### Finding the pressure that gives Mg (hcp) a chosen density

The question is which pressure brings the density of Mg (hcp) to 2.039 g/cm³ within 0.020 g/cm³. It is answered by runs with PET-OMAD-S in UPET. Results can be obtained at 0, 2, 4, 6 and 8 GPa only.

The first run is at 0 GPa and gives 1.801 g/cm³. So far the value is too low. It is known that pressure raises the density. This points to 4 GPa as the next setting. The result is 1.977 g/cm³. The linear estimate from the last two runs is about 5.4 GPa. The next run uses the nearest available setting, 6 GPa, and gives 2.050 g/cm³. This matches the target of 2.039 g/cm³ within the tolerance. The search stops here.